# The ionisation energy of films with (100) faces and a search for a target value

Using SIESTA with PBE+D3, the ionisation energy is calculated for one candidate at a time, to find which of 8 films with (100) faces has a value of 4.94 eV, within 0.20 eV.

For each candidate, the mean nearest-neighbour distance has been calculated before, and the values are given in the table below.

```
candidate    crystal structure                    film  mean nearest-neighbour distance (Å)
SiGeO4(100)               Cmmm                  12.3 Å                               1.7925
CdSO4(100)              Pmn2_1                   6.6 Å                               1.6345
CaHgF4(100)               Cmmm                  10.9 Å                               2.2645
NaZnP(100)              P4/nmm                   6.0 Å                               2.5692
AgP2(100)               P2_1/c                  11.3 Å                               2.2955
SnO2(100)                    –  11 Å, O at the surface                               2.0802
LaSbO4(100)               Pbcn                   8.1 Å                               2.0684
ZnSnO3(100)               C2/m                  19.0 Å                               1.9865
```

Among films with (100) faces, the ionisation energy has mostly been found to decrease as the mean nearest-neighbour distance becomes larger in earlier results, so this helped decide which candidate to try next.

CaHgF4(100) is calculated first, with a result of 7.62 eV.

The result lies above the target, so NaZnP(100) is tried next, as its mean nearest-neighbour distance is larger (2.5692 Å). It gives 3.62 eV.

This is too low, so the next candidate has a smaller mean nearest-neighbour distance: AgP2(100), with 2.2955 Å. It gives 3.76 eV.

At this point the search has to end. The results so far, read together with the rule we followed, point to a mean nearest-neighbour distance somewhere between 2.2645 Å and 2.2955 Å, but there is no candidate left to try in that interval. Of the three runs, the one for AgP2(100) came nearest, giving 3.76 eV.